Using PBEsol in Quantum ESPRESSO, I searched for the share of Ca replaced by Ba that gives CaF2 (fluorite) a maximum gap near the Fermi level of 6.435 eV, within 0.040 eV. I could only run the calculations at 0, 6.25, 12.5 and 25 %.

Starting at 0 %, I get 7.239 eV. At the extreme setting used first, the computed value is too high. The remaining settings lie on a single side, and 12.5 % is taken next. It gives 6.898 eV. A straight line through the last two runs reaches the target at about 29.5 %. The nearest available setting is 25 %, which gives 6.441 eV. This is within the tolerance, so I stopped after three runs.